At what pressure does the minimum direct gap of SiO2 (C2) reach 6.11 eV, within 0.02 eV? Calculations with RPBE in Quantum ESPRESSO answer this. The geometries come from an earlier relaxation with PBE. Only 0, 2.5, 5 and 10 GPa are open to calculation.

Start at 0 GPa. This gives 5.73 eV. The value from the first run is too low. That run used an extreme setting, so every remaining setting lies on one side. We try 2.5 GPa next and get 5.90 eV. The linear estimate from the last two runs is about 5.6 GPa. We take 5 GPa, the nearest available, and obtain 6.04 eV. The step helped but fell short. Continuing to 10 GPa gives 6.11 eV. This is within the tolerance. The search ends.